Which of 9 films with (001) faces has an ionisation energy of 5.025 eV, within 0.100 eV? The ionisation energy is calculated for one candidate at a time with HSE06 in VASP. The structures used here are those obtained from an earlier relaxation with PBE. Earlier calculations provide the band gap for every candidate, as given in the following table.

| candidate | crystal structure | film | band gap (eV) |
|---|---|---|---|
| Zr3Ti3S4O8(001) | – | 8 Å, S at the surface | 2.5 |
| HfO2(001) | I4_1/amd | 10.6 Å | 5.1 |
| SnSe(001) | rock salt | 6.0 Å | 1.1 |
| CsCl(001) | rock salt | 3.5 Å | 5.5 |
| PbS(001) | rock salt | 18.0 Å | 1.7 |
| TiGe2O6(001) | C2 | 17.6 Å | 5.7 |
| ScN(001) | rock salt | 13.6 Å | 1.0 |
| TlI(001) | rock salt | 7.1 Å | 3.5 |
| Si(001) | C2/m | 4.7 Å, H-capped | 2.7 |

The selection is guided by a trend seen in earlier results for films with (001) faces: those with a larger band gap tend to have a higher ionisation energy. The search starts with ScN(001), and the result is 4.059 eV. Being too low, the last result points to a larger band gap. Zr3Ti3S4O8(001), with 2.5 eV, is calculated next and gives 7.461 eV. From the last two results, a straight line indicates a band gap of roughly 1.4 eV. SnSe(001), whose band gap of 1.1 eV is nearest among those left, gives 4.442 eV. The straight line through the two most recent results reaches the target near a band gap of 1.4 eV. PbS(001), with 1.7 eV, is the closest candidate left. Its result is 4.862 eV. The search ends without a match. Based on the results so far and the rule guiding the search, the wanted crystal should have a band gap between 1.7 eV and 2.5 eV, yet none of the untried candidates falls in that range. The closest result was that of PbS(001), at 4.862 eV.